We search 14 crystals that contain nickel for a transverse speed of sound of 2.644 km/s, within 0.040 km/s, calculating one candidate at a time with PET-OMat-S in UPET. Earlier calculations give the volume per atom for every candidate, as shown in the following table.

\begin{tabular}{lr}
\hline
candidate & volume per atom (Å³) \\
\hline
SrLaNi2S6 (Fm-3m) & 19.0 \\
Ni3PtW (Cm) & 12.7 \\
MnNiPt (P3m1) & 13.6 \\
TiNi3Ir3W (Pmm2) & 13.4 \\
MnNiPd2 (Pmm2) & 13.9 \\
HfNi4Sn (F-43m) & 13.7 \\
MnCo2Ni (Pmm2) & 11.0 \\
Ni6PtIrSi8 (Pm) & 12.9 \\
NiCu2Ir (P3m1) & 12.5 \\
V3Ni4Si (Pm) & 11.8 \\
MnCoNiPt (Pmm2) & 12.7 \\
Ni3PtSi2Ge2 (Pm) & 13.7 \\
Al4Ni2AgRu (R-3m) & 13.5 \\
AlCo2Ni (C2/m) & 11.4 \\
\hline
\end{tabular}

Among crystals that contain nickel, a larger volume per atom has mostly gone with a lower transverse speed of sound in earlier results, and the search uses this as a guide.

1. A first calculation for MnNiPt gives 2.084 km/s.
2. Being below the target, this calls for a smaller volume per atom. MnCo2Ni, at 11.0 Å³, gives 3.126 km/s.
3. A linear estimate from the last two results places the target near a volume per atom of 12.2 Å³. The closest remaining candidate is NiCu2Ir, at 12.5 Å³, with 2.478 km/s.
4. Joining the last two results by a straight line gives about 12.1 Å³ as the volume per atom for the target. V3Ni4Si, with 11.8 Å³, is nearest among those left and gives 2.629 km/s.

With a result inside the tolerance, this is the crystal sought, found after four runs.